We searched among 14 crystals that contain antimony for one with a density of 6.585 g/cm³, within 0.100 g/cm³, calculating the density of one candidate at a time with PET-OMat-S in UPET 0.3.1. The mean atomic mass of each candidate was already known and was listed in the table below.

```json
[
  {"candidate": "K3ZnHg2Sb3", "structure": "R32", "mean atomic mass (u)": 105.46},
  {"candidate": "AlSb5P6", "structure": "Pm", "mean atomic mass (u)": 68.47},
  {"candidate": "AlGaIn2SbAs3", "structure": "Cm", "mean atomic mass (u)": 84.11},
  {"candidate": "LiSbSeS", "structure": "Pm", "mean atomic mass (u)": 59.93},
  {"candidate": "Cu3SbP", "structure": "P-6m2", "mean atomic mass (u)": 68.67},
  {"candidate": "AlSbN2", "structure": "Pmc2_1", "mean atomic mass (u)": 44.19},
  {"candidate": "Al2In3Sb3As2", "structure": "R3m", "mean atomic mass (u)": 91.35},
  {"candidate": "NaSb", "structure": "NiAs type", "mean atomic mass (u)": 72.38},
  {"candidate": "Al2Ga3Sb4P", "structure": "Cm", "mean atomic mass (u)": 78.11},
  {"candidate": "Hf6BiSb", "structure": "P-6m2", "mean atomic mass (u)": 175.21},
  {"candidate": "Ba3Cd2Sb4", "structure": "C2/m", "mean atomic mass (u)": 124.87},
  {"candidate": "GeSb2Te4", "structure": "R-3m", "mean atomic mass (u)": 118.08},
  {"candidate": "MnCdSb2", "structure": "P4/nmm", "mean atomic mass (u)": 102.72},
  {"candidate": "Al2InSbP2", "structure": "I-4m2", "mean atomic mass (u)": 58.75}
]
```

The choice was guided by earlier results for crystals that contain antimony: among them, a higher mean atomic mass mostly came with a higher density.

The first candidate was Al2InSbP2, whose density came out as 3.817 g/cm³.

Since the value was below the target, the search moved to a higher mean atomic mass with K3ZnHg2Sb3, at 105.46 u, which gave 4.944 g/cm³.

Treating the last two results as lying on a straight line suggested a mean atomic mass of about 173.47 u, so Hf6BiSb, with 175.21 u, was calculated next, yielding 13.066 g/cm³.

According to a straight line through the two latest points, the target corresponded to a mean atomic mass near 119.55 u. We chose GeSb2Te4, whose mean atomic mass of 118.08 u came closest, and obtained 6.538 g/cm³.

The value was close enough to 6.585 g/cm³, and the search stopped with this crystal.